This section searches 9 crystals of space group Pa-3 for a shear modulus of 26 GPa within 3 GPa. Each candidate is calculated in turn with rev-vdW-DF2 in VASP. The following table shows the volume per atom of each candidate, taken from earlier calculations.

```
candidate  volume per atom (Å³)
WS2                       17.09
RuSe2                     17.81
MgSe2                     22.52
TiSe2                     20.81
RuS2                      14.88
HfTe2                     29.45
TiTe2                     26.34
TiS2                      17.80
WSe2                      19.97
```

The choice follows a trend from earlier results for crystals of space group Pa-3: where the volume per atom is larger, the shear modulus is mostly lower.

1. Our first calculation, for RuSe2, gives a shear modulus of 96 GPa.
2. The result is too high. A larger volume per atom points to TiTe2, with 26.34 Å³, and the calculation gives 26 GPa.

The value lies within the tolerance, so this is the crystal in question and no further candidates need checking.